We look for a minimum direct gap of 2.418 eV, within 0.100 eV, among 9 crystals that contain lithium. Each candidate is calculated separately. The method is r2SCAN, the program GPAW 26.7.0. The structures used here come from an earlier relaxation with PBE. For each candidate we already know the mean atomic mass:

```json
[
  {"candidate": "LiTa2CuO6", "structure": "R3", "mean atomic mass (u)": 52.8},
  {"candidate": "KLiTa2O6", "structure": "R3", "mean atomic mass (u)": 50.4},
  {"candidate": "Li2TaVO6", "structure": "P4/m", "mean atomic mass (u)": 34.2},
  {"candidate": "LiCdAs", "structure": "half-Heusler", "mean atomic mass (u)": 64.8},
  {"candidate": "LiGaF4", "structure": "R-3m", "mean atomic mass (u)": 25.4},
  {"candidate": "Li4ZrS3O", "structure": "Cmc2_1", "mean atomic mass (u)": 25.7},
  {"candidate": "BaLi2SnSe4", "structure": "I-42m", "mean atomic mass (u)": 73.2},
  {"candidate": "Li4GeS3O", "structure": "Cmc2_1", "mean atomic mass (u)": 23.6},
  {"candidate": "LiScAs2O7", "structure": "C2", "mean atomic mass (u)": 28.5}
]
```

Among crystals that contain lithium, a higher mean atomic mass mostly goes with a smaller minimum direct gap. Earlier results show this. It guides our choice.

1. Our first choice is LiCdAs. The calculated minimum direct gap is 0.308 eV.
2. The result is too low. A crystal with a lower mean atomic mass should help. We choose Li2TaVO6, at 34.2 u, and get 1.268 eV.
3. This lies below the target. So we move to a lower mean atomic mass. Li4GeS3O has 23.6 u and gives 2.447 eV.

The result is close enough to 2.418 eV, and the search stops here.